The question here is which pressure gives BN (zinc blende) a minimum direct gap of 8.913 eV, to within 0.009 eV. Calculations with PBEsol, run in Quantum ESPRESSO, are used to answer it. The possible settings for a run are limited to 0, 4, 8, 12 and 16 GPa, so the answer has to be found among these values.

The first run, at 0 GPa, gives 8.800 eV. The starting setting was the most extreme one available, and the value it produced was too low. It follows that the answer must lie among the settings on one side only. The next step therefore takes 4 GPa, with the result 8.848 eV.

Assuming a straight-line dependence through the last two runs, the target would be met at about 9.4 GPa. At 8 GPa, the nearest available setting, the result is 8.894 eV. The value moved toward the target but did not reach it. Going further, to 12 GPa, gives 8.939 eV. The search ends without a match. Between 8 GPa and 12 GPa there is no further setting, and the target of 8.913 eV lies between their results. Neither is close enough. The nearer result belongs to 8 GPa, namely 8.894 eV. Interpolating linearly, the target would be reached at about 9.7 GPa.

The following table gathers the runs described so far, listed in the sequence in which they were performed.

| pressure (GPa) | minimum direct gap (eV) |
|---|---|
| 0 | 8.800 |
| 4 | 8.848 |
| 8 | 8.894 |
| 12 | 8.939 |